This search fixes the pressure for which CaF2 (fluorite) reaches a band gap of 8.1 eV, give or take 0.1 eV. Calculations: PBEsol, VASP 6.6.1. We can run the calculations only at 0, 5, 10 and 20 GPa.

The run at 0 GPa gives 7.2 eV. The first run sits at an end of the available settings and comes out too low. That leaves settings on one side only. Next is 5 GPa, which gives 7.5 eV. Right direction, too short a step. The next run at 10 GPa gives 7.8 eV. Still short of the target after a step in the right direction. A run further on, at 20 GPa, gives 8.2 eV. That lies close enough to 8.1 eV, and the search ends after four runs. Between the runs, interpolation places exactly 8.1 eV at roughly 17.50 GPa.